## Searching crystals that contain mercury for a target elastic constant C12

Which of 8 crystals that contain mercury has an elastic constant C12 of 77.75 GPa, within 1.00 GPa? The elastic constant C12 is calculated for one candidate at a time with SevenNet-0 in SevenNet 0.13.0. Known volumes per atom from earlier calculations, one per candidate:

```
candidate	structure	volume per atom (Å³)
Hg4Se3S	P-43m	29.877
ScHgF4	R-3m	14.729
HgSO4	F-43m	26.887
Cd3HgSe2S2	P3m1	28.337
Zn6Hg2SeS7	P3m1	22.224
Ag5Hg4	I4/mmm	20.440
Hg4TeSe3	P3m1	32.374
Mg2HgSn2S5	I4/mmm	21.780
```

Earlier calculations on crystals that contain mercury show volumes per atom and elastic constants C12 mostly moving in opposite directions: a larger volume per atom tends to come with a lower elastic constant C12. The search relies on this. The search starts with Cd3HgSe2S2, which yields 40.49 GPa. Since the value falls short of the target, we pick ScHgF4, with a smaller volume per atom of 14.729 Å³. Its result is 78.16 GPa. That matches the target of 77.75 GPa, and the search among the crystals stops here.